The question is which strain along [001] under uniaxial stress brings the volume per atom of TiMo (Cmmm) to 15.012 Å³, within 0.006 Å³. Calculations with LDA in VASP 6.6.1 answer it. The available settings are 0, +1, +2 and +3 %. No others can be run.

First setting: +2 %. Result: 15.088 Å³.

The value so far is too high. It is known that stretching a crystal usually gives it more volume. This points to +1 %. The run there gave 15.046 Å³.

A straight line through the last two results points to roughly +0.2 %. The next run uses 0 %, the nearest setting. It yields 15.008 Å³.

The value falls inside the tolerance. The search took three runs in all.